### The effective electron mass of SnH20Se2C8Cl4 (P2_1/c) as a function of pressure

To determine the pressure that gives SnH20Se2C8Cl4 (P2_1/c) an effective electron mass of 1.741 mₑ (within 0.005 mₑ), I performed calculations with r2SCAN+D3(BJ)-ATM in the unnamed code. The available data are limited to the settings 0, 0.5, 1 and 2 GPa.

The first run, at 0 GPa, gives 1.730 mₑ. I began at one end of the range of settings, and the result there was too low. All remaining candidates lie on the opposite side, so the second run uses 0.5 GPa. It gives 1.757 mₑ. Since the results for 0 GPa and 0.5 GPa enclose the target of 1.741 mₑ and no setting lies between these two, the search cannot go further, although neither result is within the tolerance. A linear estimate puts the target at about 0.20 GPa. The best available setting is 0 GPa, with 1.730 mₑ.